Target: a Fermi velocity of 7.359 ×10⁵ m/s ± 0.020 ×10⁵ m/s for ZrRu (CsCl type). The setting varied is pressure, and each run is a PBEsol calculation in VASP. The available settings are limited to 0, 2, 4, 6 and 8 GPa.

At 0 GPa, the starting point, the result is 6.942 ×10⁵ m/s.

An undershoot at the very first run, which used the outermost setting, leaves a single direction open. Moving one step in that direction, to 2 GPa, gives 7.049 ×10⁵ m/s.

On a straight-line estimate the target falls at about 7.8 GPa, so the next run is at the nearest setting, 8 GPa. It gives 7.350 ×10⁵ m/s.

The result falls within the tolerance, which completes the search.